### Selecting one of the crystals of space group Pm that contain phosphorus by its formation energy

Among 12 crystals of space group Pm that contain phosphorus, we look for a formation energy of -0.11 eV/atom. A deviation of up to 0.01 eV/atom is accepted. Candidates are calculated one by one with PBEsol, using VASP 6.6.1. Earlier calculations give the volume per atom of each candidate:

```json
[
  {"candidate": "Ga4SbAs2P", "volume per atom (Å³)": 23.43},
  {"candidate": "Al2In2BiP3", "volume per atom (Å³)": 25.37},
  {"candidate": "Ga3In3As4P2", "volume per atom (Å³)": 24.45},
  {"candidate": "AlGa3SbAs2P", "volume per atom (Å³)": 23.41},
  {"candidate": "Al4SbAs2P", "volume per atom (Å³)": 23.70},
  {"candidate": "GaInP2", "volume per atom (Å³)": 22.64},
  {"candidate": "Ga2In2As3P", "volume per atom (Å³)": 24.57},
  {"candidate": "In8Sb3As2P3", "volume per atom (Å³)": 29.42},
  {"candidate": "Zr4GeP7", "volume per atom (Å³)": 16.48},
  {"candidate": "In4SbAs2P", "volume per atom (Å³)": 29.05},
  {"candidate": "Ga3In5Sb5P3", "volume per atom (Å³)": 28.71},
  {"candidate": "AlGaIn6P8", "volume per atom (Å³)": 24.06}
]
```

We use a trend from earlier results. In crystals of space group Pm that contain phosphorus, the formation energy is mostly higher when the volume per atom is larger. First candidate: In4SbAs2P. Result: -0.14 eV/atom. The result is below the target. Next: a crystal with a larger volume per atom, namely In8Sb3As2P3 (29.42 Å³). Result: -0.11 eV/atom. The result is within the tolerance of the target. We have found the crystal.